Finding the biaxial strain in the (001) plane that gives BaTi2PbO6 (Amm2) a target in-plane stress

Which biaxial strain in the (001) plane gives BaTi2PbO6 (Amm2) an in-plane stress of −2.5 GPa, to within 0.5 GPa? Runs with PBEsol in VASP settle the question. Only the settings -1.5, -0.75, +0.75 and +1.5 % are available for runs.

At +1.5 %, the first calculation yields 4.8 GPa. The current value is too high. From physics we know that more stretching needs more tensile stress, so −0.75 % is the sensible next choice. It yields −2.6 GPa. With this result the search is complete.